Locating a crystal of required density among crystals of four elements

The task is to find, among 13 crystals of four elements, one with a density of 7.73 g/cm³ ± 0.20 g/cm³. The candidates are calculated one after another with optB88-vdW in CP2K.

The following table gives the known mean atomic mass of every candidate.

\begin{tabular}{lrr}
\hline
candidate & structure & mean atomic mass (u) \\
\hline
Ta2NbReSe8 & P3m1 & 106 \\
Zr3NbSi2Ge2 & Pm & 71 \\
WMoSe2S2 & P3m1 & 84 \\
WMoTe2Se2 & P-6m2 & 115 \\
Al3AsSeS2 & Cm & 43 \\
Zr6AlSiC4 & P-6m2 & 54 \\
BaMo2Se2O11 & Cmc2\_1 & 41 \\
SrCaHf2O6 & P4/mmm & 58 \\
In8SbAs6P & Cm & 95 \\
AlGa2As2P & I-4m2 & 58 \\
TiSiGeN4 & Cm & 29 \\
ZrNb2IrSi4 & Pm & 73 \\
Ta2W2TeSe7 & Pm & 117 \\
\hline
\end{tabular}

Among crystals of four elements, earlier results show a common trend: the higher the mean atomic mass, the higher the density, in most cases. This trend directs the search.

The first candidate is TiSiGeN4. Its density comes out as 4.81 g/cm³. A candidate with a higher mean atomic mass should bring the value up. The next one is WMoSe2S2, whose mean atomic mass is 84 u, and it gives 7.03 g/cm³. A linear estimate places the target near a mean atomic mass of 101 u. The next candidate is Ta2NbReSe8 (106 u), the closest of those remaining, with a result of 7.78 g/cm³. Its result lies within the tolerance, so this is the crystal that was looked for.